The goal is a formation energy of −2.9787 eV/atom, within 0.1000 eV/atom, among 12 crystals that contain scandium. We calculate candidates one by one with PBEsol in VASP.

We start from the mean nearest-neighbour distance of each candidate, which earlier calculations provide. These values appear in the table below.

```
candidate   structure  mean nearest-neighbour distance (Å)
ScZn2Se3F       P-6m2                               2.4859
ScAuSi          P-6m2                               2.5961
BaScAlB2O7         R3                               1.5814
LaSc2TiO6       P-3m1                               2.0821
ScAl3O6           R-3                               1.8797
LaScAl2O6          R3                               1.9593
Sc3Al2GaN6       Amm2                               1.9742
BaSc2ZrO6      Pmc2_1                               2.1284
ScTaO4         Cmc2_1                               1.9569
MgSc4NiO8       F-43m                               2.0331
Sc2Al3InN6      P-3m1                               2.1195
ScBi        rock salt                               2.9705
```

Earlier results for crystals that contain scandium show that those with a larger mean nearest-neighbour distance mostly have a higher formation energy. We use this to guide the choice.

We begin with Sc3Al2GaN6 and obtain a formation energy of −1.4286 eV/atom.

Too high, so we pick BaScAlB2O7, with a smaller mean nearest-neighbour distance of 1.5814 Å, and get −2.9623 eV/atom.

The search therefore ends with this crystal as the one we are looking for.